Finding the biaxial strain in the (11-20) plane that gives Mg2ZnCdO4 (P3m1) a chosen density

At what biaxial strain in the (11-20) plane does the density of Mg2ZnCdO4 (P3m1) reach 4.44 g/cm³, to within 0.01 g/cm³? We answer this with PET-OMat-S calculations in UPET. Since calculations could be done at 0, +1.2, +2.4 and +3.6 % only, the question must be answered among these values.

A first calculation at 0 % yields 4.50 g/cm³. Because stretching a crystal usually lowers its density and the current value is too high, the search moves to +1.2 %. The result there is 4.44 g/cm³. We have thus reached 4.44 g/cm³ within the tolerance, and the search finishes here.